At what pressure is the lattice parameter c of Cs2SnPbI6 (P4/m) equal to 5.979 Å, within 0.010 Å? We answer with LDA runs in VASP 6.6.1. Only the settings 0, 2, 4 and 6 GPa can be used for runs.

At 0 GPa, the first run gives 6.253 Å. With the value too high and given that pressure usually shortens the lattice parameters, the search moves to 2 GPa. Result: 6.138 Å.

A straight line through the last two runs reaches the target at about 4.8 GPa. The nearest available setting is 4 GPa, which gives 6.050 Å. Drawing a straight line through the last two points puts the target near 5.6 GPa. We run the nearest setting, 6 GPa, and get 5.974 Å. The result meets the target 5.979 Å within the tolerance, so no further run is needed.